Here the question is which of 12 crystals with the rutile structure gives a lattice parameter a of 4.82 Å. A deviation of 0.04 Å is allowed. The lattice parameter a is calculated candidate by candidate, using optB88-vdW in CP2K 2026.2. No calculation is needed for the mean atomic mass. It is known for every candidate, as listed.

| candidate | mean atomic mass (u) |
|---|---|
| OsS2 | 84.8 |
| SiO2 | 20.0 |
| IrO2 | 74.7 |
| OsSe2 | 116.1 |
| ZnF2 | 34.5 |
| HfO2 | 70.2 |
| WO2 | 71.9 |
| SnO2 | 50.2 |
| RuO2 | 44.4 |
| OsO2 | 74.1 |
| GeO2 | 34.9 |
| MgF2 | 20.8 |

For crystals with the rutile structure, earlier results link two properties. When the mean atomic mass is higher, the lattice parameter a is mostly larger. The search follows this trend.

The first calculation is for SiO2. It gives a lattice parameter a of 4.21 Å.

This lies below the target. A higher mean atomic mass should help. HfO2 is taken next, with a mean atomic mass of 70.2 u. The result is 4.82 Å.

This is the crystal we were looking for.